The task is to find the biaxial strain in the (001) plane at which Zr2CN (P4/mmm) has a volume per atom of 13.03 Å³. A deviation of 0.05 Å³ is allowed. Each run is a calculation with SevenNet-l3i5, done in SevenNet 0.13.0. Only the following settings can be computed: -2.4, -1.2, 0, +1.2 and +2.4 %.

At −2.4 %, the first calculation gives 12.33 Å³.

The value so far is too low. We know that stretching a crystal usually gives it more volume. So the next setting is 0 %, on the side this points to. It gives 12.78 Å³.

Fit a straight line to the last two points. The target falls at about +1.3 %. So the next run is at +1.2 %. It gives 13.00 Å³.

This value is close enough to the target of 13.03 Å³. The search stops here.